# Volume per atom of Cd3HgSe2S2 (P3m1) as a function of biaxial strain in the (0001) plane

Task: find the biaxial strain in the (0001) plane that brings the volume per atom of Cd3HgSe2S2 (P3m1) to 28.551 Å³ (tolerance 0.050 Å³). Method: PBE, program: CP2K 2026.2. Only the following settings are available for calculation: 0, +1, +2 and +3 %.

A first calculation at 0 % returns 28.219 Å³. The last result is too low, and stretching a crystal usually gives it more volume. Accordingly, +1 % is tried next. It yields 28.547 Å³. The deviation from the target 28.551 Å³ is within the tolerance. The search ends here.